Searching crystals of space group P6/mmm for a target density

This search asks which of 11 crystals of space group P6/mmm has a density of 1.8 g/cm³ to within 0.3 g/cm³. Candidates are calculated one by one with PBE, using VASP 6.6.1.

For guidance, the table below gives the known mean atomic mass of each candidate.

| candidate | mean atomic mass (u) |
|---|---|
| CsAs2 | 94 |
| ZrSi6 | 37 |
| GaRe2Sb3 | 135 |
| Sr2Re | 120 |
| BaPb4 | 193 |
| CaSi3N2 | 25 |
| Rb4Sn | 92 |
| CoBr | 69 |
| Au2TeS3 | 103 |
| MnIn3 | 100 |
| Na2Al2O | 23 |

In earlier results for crystals of space group P6/mmm, a higher mean atomic mass usually came with a higher density. The search makes use of this.

1. For CoBr, the first candidate, the density is 5.5 g/cm³.
2. Since the value is too high, we move to Na2Al2O, which has a lower mean atomic mass (23 u). The result is 1.7 g/cm³.

So this is the crystal that matches the target of 1.8 g/cm³, and the search ends.